This search determined the strain along [100] under uniaxial stress at which the transverse strain of TiVGe4 (F222) equalled −0.268 % within 0.030 %, using PBE in Quantum ESPRESSO. The runs were restricted to the following settings: -1.6, -0.8, +0.8 and +1.6 %.

The run at −1.6 % came first and gave 0.301 %. The result up to this point was too high. Because a crystal that is stretched in one direction usually shrinks across it, the setting was changed to +0.8 %. This gave −0.139 %.

The straight line through the two most recent results crossed the target near +1.50 %. At +1.6 %, the nearest available setting, the result was −0.276 %. This lay within the tolerance, and no further settings were tried.